Mean nearest-neighbour distance across crystals that contain cobalt: a targeted search

This experiment searches 12 crystals that contain cobalt for a mean nearest-neighbour distance of 2.428 Å, with a tolerance of 0.030 Å. The mean nearest-neighbour distance of each candidate is obtained separately with r2SCAN in the unnamed plane-wave code.

Below is the known mean atomic mass of every candidate.

```
candidate    structure  mean atomic mass (u)
CoNi3Si8          Pmmm                  38.3
CoNiPd4Sn2        Pmmm                  97.6
Nb3Co2Cu        P4/mmm                  76.7
CoPt2           I4/mmm                 149.7
CoNi2RuGe4          Pm                  71.0
Fe5Co4Ni        P4/mmm                  57.4
LiAlCo4Se8       F-43m                  64.4
MnCoNiW           Fmmm                  89.1
CoNi2Cu2           R3m                  60.7
NaCoO2            R-3m                  28.5
Al4Co             I4/m                  33.4
CaCo2Si4O12         C2                  24.3
```

For crystals that contain cobalt, previous results show that the mean nearest-neighbour distance is mostly larger where the mean atomic mass is higher. The next candidate is chosen with this in mind. First to be calculated is CoNi2Cu2, with 2.466 Å. Above target. Next: Fe5Co4Ni, lower mean atomic mass (57.4 u). Result: 2.455 Å. This crystal meets the target of 2.428 Å, which concludes the search after two runs.